The aim of this search is to find the biaxial strain in the plane normal to [001] at which the energy above the undeformed crystal of MgS (rock salt) reaches 5.3 meV/atom, within 1.0 meV/atom. Each run is an LDA calculation in the unnamed code. Only the settings -3, -2.5, -2, -1.5 and -0.5 % can be computed.

Starting at -0.5 %, the calculation returns 0.5 meV/atom. The next setting follows from the fact that the energy rises as the crystal is deformed further. Since the value so far is too low, the run is made at -2 %, and the result is 8.4 meV/atom. The target lies between the results at -2 % and -0.5 %, so the next run is at -1.5 %, between the two. It gives 4.6 meV/atom. That is close enough to the target of 5.3 meV/atom, and the search stops after three runs.